Calculations with PBEsol in VASP 6.6.1 are used to find a suitable strain along [010] under uniaxial stress for RuAs2 (Pnnm). The target is a mean nearest-neighbour distance of 2.456 Å. The tolerance is 0.001 Å. Runs are possible only at the following settings: 0, +0.5, +1 and +1.5 %.

The starting setting is 0 %. The calculated value there is 2.435 Å.

The current value is too low. It is known that stretching a crystal usually moves its atoms apart. The search therefore moves to +1 %, which gives 2.449 Å.

A linear estimate from the last two runs puts the target near +1.50 %. The closest setting that can be used is +1.5 %. It gives 2.457 Å.

The target of 2.456 Å is reached within the tolerance. The search stops after three runs.